# Choosing among hydrogen interstitials in crystals that contain oxygen by their defect formation energies

The task is to find, among 11 hydrogen interstitials in crystals that contain oxygen, one whose defect formation energy is 2.6 eV to within 0.1 eV. Each candidate is calculated separately with PET-OMat-S in UPET.

From earlier calculations we know the maximum shift of a host atom of each candidate. These values are collected below.

```
candidate   crystal structure                            defect  max. shift of a host atom (Å)
MgO                 rock salt  H interstitial, cell of 33 atoms                           0.13
InAgO2                   R-3m  H interstitial, cell of 29 atoms                           0.65
ZrHfGeSnO8                I-4  H interstitial, cell of 25 atoms                           0.15
MgZn2CdO4                  Pm  H interstitial, cell of 33 atoms                           0.89
MgZnO2                   R-3m  H interstitial, cell of 29 atoms                           0.31
La2TiBiO6                  R3  H interstitial, cell of 31 atoms                           0.50
TaNbO5                     Pm  H interstitial, cell of 29 atoms                           0.04
MgGaInO4                  R3m  H interstitial, cell of 29 atoms                           0.44
Al2O3                    R-3c  H interstitial, cell of 41 atoms                           0.05
Ag5Pb2O6                P-31m  H interstitial, cell of 27 atoms                           0.70
ZrHfTi2O8                  P2  H interstitial, cell of 37 atoms                           0.40
```

For hydrogen interstitials in crystals that contain oxygen, earlier results show that maximum shift of a host atom and defect formation energy mostly move in opposite directions: a larger maximum shift of a host atom usually means a lower defect formation energy. The choice follows from this. The search starts with the H interstitial in Ag5Pb2O6, which gives -0.4 eV. The value falls short of the target, which points to a crystal with a smaller maximum shift of a host atom. The H interstitial in ZrHfGeSnO8 has 0.15 Å, and its calculation gives 2.9 eV. This is too high, so the next candidate should have a larger maximum shift of a host atom: the H interstitial in ZrHfTi2O8, with 0.40 Å. It gives 0.2 eV. This is too low, so the next candidate should have a smaller maximum shift of a host atom: the H interstitial in MgZnO2, with 0.31 Å. It gives 2.6 eV. The search is therefore complete after four runs, and this crystal is the answer.